## Matching a required minimum direct gap among crystals of space group Cm

Goal: a minimum direct gap of 1.61 eV, within 0.05 eV, among 12 crystals of space group Cm. Candidates are run singly with HSE06@PBE in GPAW. Geometries come from an earlier relaxation with r2SCAN. The candidates, with their known mean atomic mass:

| candidate | mean atomic mass (u) |
|---|---|
| Si2GeC5 | 23.61 |
| ZnCdTe2 | 108.25 |
| AlIn2BN4 | 40.43 |
| Sn4Se5S3 | 80.49 |
| Si7SnC8 | 25.71 |
| Al2GaInSe6 | 71.23 |
| Li3AlGa2Se3S3 | 43.36 |
| Al2In2BP5 | 44.93 |
| SiGe | 50.36 |
| ZnCd3Te4 | 114.13 |
| Al2Ga2SiO8 | 26.88 |
| HfSnS4 | 70.91 |

Earlier results for crystals of space group Cm show that those with a higher mean atomic mass mostly have a smaller minimum direct gap. This guides the choice of the next candidate. The first candidate is AlIn2BN4, with a minimum direct gap of 1.80 eV. The result is above target. Next is Al2In2BP5, with a higher mean atomic mass of 44.93 u, giving 1.67 eV. To bring the value down, SiGe (mean atomic mass 50.36 u, so higher) is tried: 1.59 eV. With this result inside the tolerance, this crystal is the answer. The search ends.